Computational screening of crystals of 5 elements by minimum direct gap

One at a time, 12 crystals of 5 elements are calculated with r2SCAN in the unnamed code until one gives a minimum direct gap of 1.61 eV within 0.20 eV. Earlier calculations give the mean nearest-neighbour distance of each candidate, as listed below.

| candidate | structure | mean nearest-neighbour distance (Å) |
|---|---|---|
| SrCaTiSnO6 | Pmm2 | 2.0518 |
| RbSrCO3F | P-6m2 | 1.8467 |
| KSrCO3F | P-6m2 | 1.8280 |
| Sr2Ca2BiSbO | I4mm | 2.7843 |
| TiSiGeSnO8 | Imm2 | 1.8509 |
| Al2GaInBN5 | R3m | 1.8184 |
| AlTlCu2SeS3 | P1 | 2.3352 |
| Cs2Pb2IBr2Cl3 | Pmm2 | 3.1081 |
| ZnCu2SiSeS3 | Cm | 2.2276 |
| Al2GaInSbAs3 | Cm | 2.4999 |
| AlGaIn2Sb3As | Cm | 2.6076 |
| BaLiLaTeO6 | F-43m | 2.1168 |

Within crystals of 5 elements, previous results link a larger mean nearest-neighbour distance mostly to a smaller minimum direct gap. The next candidate is chosen with this in mind.

The first candidate, RbSrCO3F, gives a minimum direct gap of 4.77 eV. Next is AlGaIn2Sb3As, whose mean nearest-neighbour distance of 2.6076 Å is larger. Its result is 0.40 eV. Following a straight line through the last two results points to a mean nearest-neighbour distance of roughly 2.3969 Å. The nearest candidate, AlTlCu2SeS3 with 2.3352 Å, gives 0.28 eV. With AlTlCu2SeS3, the rule of thumb based on mean nearest-neighbour distance fails, and the result moves away from the target. The search continues. A smaller mean nearest-neighbour distance is needed, and SrCaTiSnO6 (2.0518 Å) is calculated next, returning 3.84 eV. A straight line through the last two results puts the target at a mean nearest-neighbour distance of about 2.2293 Å. Closest among those left is ZnCu2SiSeS3 (2.2276 Å), which gives 1.44 eV. With this, the crystal sought is found after five runs.